Sought: the strain along [001] under uniaxial stress at which Si7Sn3 (I-4m2) has a uniaxial stress of -0.886 GPa, within 0.090 GPa. Calculations with GFN1-xTB in tblite 0.8.0. Calculations can be run at -1.5, -0.75, +0.75 and +1.5 % and at no other settings.

Starting at +0.75 %, the result is 0.471 GPa. The value so far is too high. Since more stretching needs more tensile stress, the next setting is -0.75 %, which gives -0.465 GPa.

A straight line through the last two results points to about -1.42 %. The nearest setting, -1.5 %, gives -0.921 GPa. That matches -0.886 GPa within tolerance, and the search stops here, after three runs.